Which share of Zr replaced by Sn yields a lattice parameter c of 10.625 Å (within 0.010 Å) for Zr3GeO8 (I-42m)? We answer with PBEsol calculations in VASP 6.6.1. Only 0, 33.3, 66.7 and 100 % are available as settings for the runs.

A first run at 0 % returns 10.431 Å. The first run uses the extreme setting and gives a value that is too low. Only settings on one side remain, so the search moves to 33.3 %, which gives 10.438 Å.

That moves toward the target but falls short, so the next run is at 66.7 %, which yields 10.514 Å. We continue in the same direction to 100 % and get 10.624 Å. This matches the target 10.625 Å within the tolerance, so no further run is needed. The search uses four runs.